### A search over pressure for a chosen maximum zone-centre phonon frequency without LO shift of CdTe (zinc blende)

For CdTe (zinc blende), the question was at which pressure its maximum zone-centre phonon frequency without LO shift would equal 153.4 cm⁻¹, to within 2.0 cm⁻¹. Runs with PBEsol in GPAW were made to answer it. Runs could be performed only at 0, 2, 4 and 8 GPa.

Starting at 0 GPa, the first result was 142.5 cm⁻¹. Since the first run was at the limit of the range and gave too low a value, every remaining candidate lay on one side of it. The following run used 2 GPa and returned 153.7 cm⁻¹. That value was close enough to 153.4 cm⁻¹, and no further runs were made. In total the search took two runs. Interpolating between the runs, exactly 153.4 cm⁻¹ would have been reached at about 1.95 GPa.